There are 9 bromine-doped crystals that contain tellurium to choose from. The target is a maximum gap near the Fermi level of 0.20 eV, with a tolerance of 0.04 eV. The candidates are calculated one after another with PBEsol in GPAW 26.7.0. For each candidate, the distance to the site's neighbours is already known from earlier work. The table shows these values.

```
candidate	crystal structure	defect	mean distance to neighbours (Å)
Cu3TeS3Cl	R3m	Br-doped, cell of 32 atoms	2.5623
GeTe	R3m	Br-doped, +1.6% biaxial strain in the (0001) plane, cell of 32 atoms	3.0557
PbTe	rock salt	Br-doped, cell of 32 atoms	3.2828
GaSb3Te2Se4	–	Br-doped, sheet, cell of 20 atoms	3.0250
ZnTe	wurtzite	Br-doped, cell of 36 atoms	2.7189
GeSb2Te3Se	–	Br-doped, sheet, cell of 28 atoms	2.8879
Zn2TeS	R3m	Br-doped, cell of 28 atoms	2.6911
MoTeS	–	Br-doped, sheet, cell of 36 atoms	2.5935
Li8TeS3	Pm-3m	Br-doped, cell of 48 atoms	2.7283
```

The choice of candidate follows earlier results. For bromine-doped crystals that contain tellurium, the maximum gap near the Fermi level mostly falls as the distance to the site's neighbours rises.

For the first run, I chose Br-doped Zn2TeS. Its calculated maximum gap near the Fermi level is 0.62 eV. This result is too high. So the next candidate should have a larger distance to the site's neighbours. I chose Br-doped GeSb2Te3Se, with a distance to the site's neighbours of 2.8879 Å. It gives 0.70 eV. The rule of thumb did not work for Br-doped GeSb2Te3Se. Its result moved away from the target. Clearly, the distance to the site's neighbours is not the only factor. The search goes on. Since the value is too high, the search moves to a larger distance to the site's neighbours. The next candidate is Br-doped GeTe, with 3.0557 Å. It gives 0.21 eV. The result lies within the tolerance. This crystal is the answer, found after three runs.